Matching a wanted net spin moment per atom among crystals of space group P4mm

My aim was a crystal with a net spin moment per atom of 1.85 μB, within 0.07 μB, chosen from 11 crystals of space group P4mm. I calculated each candidate's net spin moment per atom in turn with PBE in SIESTA 5.4.2. Before these calculations, I had relaxed the crystal structures with PBEsol.

I started from earlier calculations, which provide the density of states near the Fermi level of every candidate, as listed below.

```
candidate  DOS within 0.2 eV of the Fermi level (states/eV per atom)
Fe3CoNiPd                                                        0.9
CoNiAs2O6                                                        0.4
MnBiO3                                                           0.2
Fe2Co3Pd3                                                        0.8
CoNiSb2O6                                                        0.5
Mn2Ni3Ir3                                                        0.9
CoNiBi2O6                                                        0.5
AlGaCoPd                                                         0.4
Mn2Ni3Pt3                                                        0.9
MnFeCoPt                                                         0.7
Fe2Co3Pt3                                                        0.8
```

For crystals of space group P4mm, earlier results show a clear tendency: a higher density of states near the Fermi level mostly comes with a larger net spin moment per atom. I let this guide the choice.

I began with AlGaCoPd and got 0.13 μB.

Falling short of the target, I turned to a crystal with a higher density of states near the Fermi level, Fe3CoNiPd at 0.9 states/eV per atom. It gives 1.84 μB.

That meets the target of 1.85 μB, so this crystal is the one.